Using VASP with PBEsol, candidates from 11 crystals that contain selenium are calculated one by one until the density matches 6.07 g/cm³ within 0.10 g/cm³. The mean atomic mass of each candidate is already known and is listed below:

\begin{tabular}{lrr}
\hline
candidate & structure & mean atomic mass (u) \\
\hline
ZnBe3Se4 & R3m & 51.0 \\
K6NbPSe8 & R3 & 61.9 \\
Cd6SeS5 & P3m1 & 76.1 \\
GaSbSe3 & Cc & 85.7 \\
Ga4SnSe7 & Pc & 79.2 \\
CsHfCu3Se4 & P-43m & 90.9 \\
AuSe & C2/m & 138.0 \\
VBeAg2Se4 & I-4 & 73.9 \\
MgHgSe2 & P6\_3mc & 95.7 \\
Mg5TeSeS3 & Imm2 & 42.4 \\
Ge3SnSe4 & Cm & 81.6 \\
\hline
\end{tabular}

Among crystals that contain selenium, earlier results show that a higher mean atomic mass mostly goes with a higher density. We use this to choose the next candidate.

As a first candidate, CsHfCu3Se4 gives 5.36 g/cm³. Since the result is too low, we pick a crystal with a higher mean atomic mass, namely MgHgSe2 (95.7 u), and get 5.76 g/cm³. The result is too low, so the search moves to a higher mean atomic mass. For AuSe, with 138.0 u, the value is 10.34 g/cm³. No untried candidate has a mean atomic mass between 95.7 u and 138.0 u, which is where the results so far and the search rule place the wanted crystal. With that, the search is over after three runs. The nearest value came from MgHgSe2: 5.76 g/cm³.